Screening crystals that contain lutetium by minimum direct gap

The search is for a crystal among 16 crystals that contain lutetium whose minimum direct gap is 2.0 eV, within 0.2 eV. Candidates are calculated one at a time with PBE in VASP. The crystal structures had been relaxed beforehand with PBEsol. The mean atomic mass of each candidate is already known and is listed below.

\begin{tabular}{lr}
\hline
candidate & mean atomic mass (u) \\
\hline
LuV4AgO12 (P-1) & 37.7 \\
LuTaO4 (Pmn2\_1) & 70.0 \\
LiLu4AlS8 (F-43m) & 70.7 \\
Lu2ZnS4 (spinel) & 77.7 \\
LuNbO4 (P2\_1) & 55.3 \\
Lu2ScInN4 (I-4m2) & 70.7 \\
Lu2MgS4 (spinel) & 71.8 \\
LaLuY2O6 (Pm) & 58.8 \\
LuTa4AgO12 (P-1) & 66.6 \\
LaLuAl2O6 (Imm2) & 46.4 \\
Lu3InN4 (C2/m) & 87.0 \\
Cs2LuAgI6 (Fm-3m) & 131.0 \\
LuYAl2O6 (I-42m) & 41.4 \\
LuNbO4 (P2/c) & 55.3 \\
La2LuYO6 (Pm) & 63.8 \\
LiLu4AlSe8 (F-43m) & 97.5 \\
\hline
\end{tabular}

Earlier results for crystals that contain lutetium show that those with a higher mean atomic mass mostly have a smaller minimum direct gap. This relation guides the choice among the candidates.

The calculation for the first candidate, Lu2ZnS4, yields 0.7 eV.

The result is too low. The next candidate therefore has a lower mean atomic mass: LuNbO4 (P2_1), at 55.3 u, which gives 2.9 eV.

A straight line through the last two results suggests a mean atomic mass near 64.5 u. La2LuYO6, at 63.8 u, is the nearest remaining candidate and yields 4.2 eV.

The rule of thumb fails for La2LuYO6, whose result lies further from the target. Other things besides the mean atomic mass matter, and the search continues. Since the value is too high, Lu2MgS4 is chosen next for its higher mean atomic mass of 71.8 u. It yields 1.9 eV.

The value matches 2.0 eV within the tolerance, so this is the crystal sought.